The task: find the biaxial strain in the plane normal to [001] that gives GaCuSe2 (chalcopyrite) a volume per atom of 21.48 Å³, within 0.02 Å³. We use PBEsol in the unnamed plane-wave code. Only the settings 0, +0.75, +1.5, +2.25 and +3 % are available for a run, and the search stays within them.

At +0.75 %, the first calculation yields 21.60 Å³. At this point the value is too high. The next run uses 0 %, because stretching a crystal usually gives it more volume, and it gives 21.47 Å³. With this value inside the tolerance, no further run is needed. An interpolation between the runs places exactly 21.48 Å³ at about +0.058 %.